We look for the biaxial strain in the (010) plane that brings the volume per atom of VReMo2S8 (Imm2) to 17.46 Å³ within 0.06 Å³, using PET-OMat-S+D3(BJ) in UPET 0.3.1. The set of possible settings consists of -2.4, -1.2, 0, +1.2 and +2.4 % and nothing in between.

We begin with 0 %. The result is 17.18 Å³. We know that stretching a crystal usually gives it more volume. With the current value too low, this points to +2.4 %, which yields 17.79 Å³. Through the last two results, a straight line hits the target near +1.1 %. At +1.2 %, the nearest setting we can use, we get 17.49 Å³. That is close enough to the target 17.46 Å³, and the search ends. It takes three runs in total.